Which of 12 crystals of space group I4/mmm that contain molybdenum has a volume per atom of 15.938 Å³, within 0.100 Å³? We calculate the volume per atom for one candidate at a time, with PET-OMAD-S in UPET.

The mean atomic mass of every candidate is already known. The table lists it.

| candidate | mean atomic mass (u) |
|---|---|
| WMo2 | 125.25 |
| Hf2Mo | 150.98 |
| Ba3Mo2O7 | 59.66 |
| Al3Mo2 | 54.57 |
| VMo4Si10 | 47.71 |
| MoSi2 | 50.71 |
| TaMo2 | 124.28 |
| Sr2MoO4 | 47.88 |
| Ti2Mo | 63.89 |
| Pd2Mo | 102.93 |
| Pd8Mo | 105.26 |
| CrRe2MoO12 | 44.52 |

The choice follows a trend from earlier results for crystals of space group I4/mmm that contain molybdenum: a higher mean atomic mass mostly comes with a larger volume per atom.

1. We start with VMo4Si10. The result is 13.127 Å³.
2. This is too low. So we pick a crystal with a higher mean atomic mass: Pd8Mo, with 105.26 u. It gives 14.514 Å³.
3. Below the target. Next comes TaMo2, with a higher mean atomic mass of 124.28 u. It gives 16.010 Å³.

So this crystal is the one we want. The search ends.